# Tuning ZnCdSeS (Pmm2) to a set volume per atom through the pressure

Question: at which pressure does the volume per atom of ZnCdSeS (Pmm2) reach 23.353 Å³, within 0.030 Å³? Calculations with PBE+D3(BJ) in CP2K 2026.2 answer it. Runs are available only at 0, 0.5, 1 and 1.5 GPa.

The first run is at 0.5 GPa. It gives 23.721 Å³. So far the value is too high. The search moves to 1 GPa because pressure lowers the volume per atom. Result: 23.544 Å³. The last two runs, joined by a straight line, point to about 1.54 GPa. The closest available setting is 1.5 GPa, which gives 23.369 Å³. The run at 1.5 GPa gives 23.369 Å³, which meets the target. Total: three runs.